Goal: among 8 crystals of space group R32, one with a band gap of 6.23 eV, within 0.20 eV. Candidates run one by one with r2SCAN in VASP.

Mean atomic mass, already known, for each candidate:

| candidate | mean atomic mass (u) |
|---|---|
| SrNbAl2O6 | 33.05 |
| MgSiO3 | 20.08 |
| Ta2MoN3 | 83.31 |
| Nb2VN3 | 46.46 |
| MgSnO3 | 38.20 |
| MgGeO3 | 28.99 |
| Sc2PbB2Se7 | 72.63 |
| V3Cr3Si2 | 45.62 |

Among crystals of space group R32, a higher mean atomic mass has mostly gone with a smaller band gap in earlier results. The choice follows this.

Ta2MoN3 first: 0.00 eV. The result is too low, so MgGeO3 follows, its mean atomic mass lower at 28.99 u. Result 3.81 eV. The value lies below the target, and a candidate with a lower mean atomic mass is taken: MgSiO3 (20.08 u), which gives 6.10 eV. This crystal meets the target of 6.23 eV within tolerance. Search ends.